### The search for a given product of resistivity and mean free path among crystals of space group P6/mmm

The question considered here is which of 9 crystals of space group P6/mmm reaches a product of resistivity and mean free path of 14.5 ×10⁻¹⁶ Ω m² to within 0.3 ×10⁻¹⁶ Ω m². Calculations in GPAW with PBEsol address it, candidate by candidate. Earlier calculations provide the volume per atom for every candidate. These values are collected below.

| candidate | volume per atom (Å³) |
|---|---|
| InCu2 | 14.63 |
| Li2Pd | 13.73 |
| Na2Tl | 27.41 |
| MoB2 | 8.62 |
| NbAl2 | 16.03 |
| ScC2 | 8.14 |
| HfB2 | 9.79 |
| NbB2 | 9.06 |
| NbGa2 | 15.78 |

Among crystals of space group P6/mmm, a larger volume per atom has generally been found to accompany a larger product of resistivity and mean free path in earlier results. The selection of candidates is guided accordingly.

1. Starting with NbAl2, the calculated product of resistivity and mean free path is 11.3 ×10⁻¹⁶ Ω m².
2. Since the result falls short of the target, the next candidate is chosen with a larger volume per atom. This is Na2Tl, with a volume per atom of 27.41 Å³, and its calculation yields 14.4 ×10⁻¹⁶ Ω m².

The deviation from the target lies within the tolerance. This crystal is accordingly the one sought, found after two runs.